### A search among single layers for a chosen effective hole mass

In this section I look among 13 single layers for one whose effective hole mass is 0.408 mₑ, to within 0.020 mₑ. Each candidate was calculated in turn with PBE+D3(BJ), using VASP. For each candidate I already have the band gap from previous calculations, which the following table lists.

| candidate | band gap (eV) |
|---|---|
| CdSnS2 | 0.91 |
| W3MoTeS7 | 1.71 |
| SrIBr | 4.43 |
| ZrHf2TiBr4N4 | 1.41 |
| WMo2Se3S3 | 1.66 |
| CuI | 2.08 |
| GeS2 | 1.46 |
| MgH2O2 | 3.27 |
| YInSe2S | 1.60 |
| ZrPI | 1.63 |
| PtSnSe3S | 0.76 |
| Mo2Se3S | 1.57 |
| CdI2 | 2.43 |

For single layers, previous results indicate that the effective hole mass is mostly larger when the band gap is larger. This tells me which candidate to take next.

1. For WMo2Se3S3, the first candidate, I obtain 0.572 mₑ.
2. Too high. The next choice is therefore PtSnSe3S, with a smaller band gap of 0.76 eV. Its result is 0.397 mₑ.

That matches the target of 0.408 mₑ, and the search among the crystals is complete.